Calculations with PET-OMAD-S+D3(BJ) in UPET determine at which biaxial strain in the (001) plane the density of MgTe (rock salt) reaches 5.021 g/cm³, to within 0.006 g/cm³. Only the settings 0, +0.5, +1 and +1.5 % can be computed.

The first run, at 0 %, gives 5.152 g/cm³. It is known that stretching a crystal usually lowers its density. The value so far is too high, so the search continues with +1 %, which yields 5.066 g/cm³. Drawing a straight line through the last two points puts the target near +1.52 %. At +1.5 %, the nearest available setting, the value is 5.024 g/cm³. That result meets the target of 5.021 g/cm³ within the tolerance. The search stops after three runs.

Each run mentioned above appears in the table below, earliest first.

| strain (%) | density (g/cm³) |
|---|---|
| 0 | 5.152 |
| 1 | 5.066 |
| 1.5 | 5.024 |